One candidate at a time, calculations with GLLB-SC in GPAW determine the minimum direct gap until one of 12 crystals of space group R3m gives 1.9 eV within 0.1 eV. The calculations use crystal structures relaxed beforehand with another method, PBE+D3(BJ). Below, the table shows the mean atomic mass of each candidate, available beforehand.

```
candidate,mean atomic mass (u)
As2Te2S,87.4
BiAsTeSe2,113.9
Sb2Te2S,106.2
MoSe2,84.6
Sb2Te2Se,115.5
BiSbSe3,113.5
InBiSe3,112.1
ZnSiN2,30.4
MoTeS,85.2
ZnSnSe2,85.5
Bi2TeSeS,131.3
Bi2Te2S,141.0
```

For crystals of space group R3m, earlier results link a higher mean atomic mass to a smaller minimum direct gap in most cases. The choice of the next candidate follows this trend.

1. The search starts with As2Te2S, whose minimum direct gap comes out at 0.5 eV.
2. Since the value lies below the target, the search picks ZnSiN2, whose mean atomic mass of 30.4 u is lower. It gives 1.9 eV.

This crystal meets the target of 1.9 eV, so no further candidate follows.